### Finding the share of Sb replaced by As at which GaAlSb2 (P3m1) reaches a target density

To find the share of Sb replaced by As that brings the density of GaAlSb2 (P3m1) to 4.76 g/cm³ (tolerance 0.02 g/cm³), we ran a series of PBEsol calculations in ABINIT. Within this study, runs can be made at 0, 25, 50, 75 and 100 % and at no other setting.

At 75 %, the initial calculation yields 4.62 g/cm³. This is too low. Since one run does not show which direction to take, a second run was made at 50 %, giving 4.75 g/cm³. Since this result is within the tolerance, no further runs were needed. In total, the search took two runs.